Using VASP with RPBE, we search for the strain along [110] under uniaxial stress at which the volume per atom of TiAl (P4/mmm) equals 16.653 Å³, allowing 0.009 Å³. Runs can be performed at -1, 0, +1 and +2 %, but not at any intermediate setting.

Starting at 0 %, we obtain 16.586 Å³.
Given that stretching a crystal usually gives it more volume, we step from a result that is too low to +1 %. There we find 16.649 Å³.
This is within the tolerance, so the search ends here after two runs.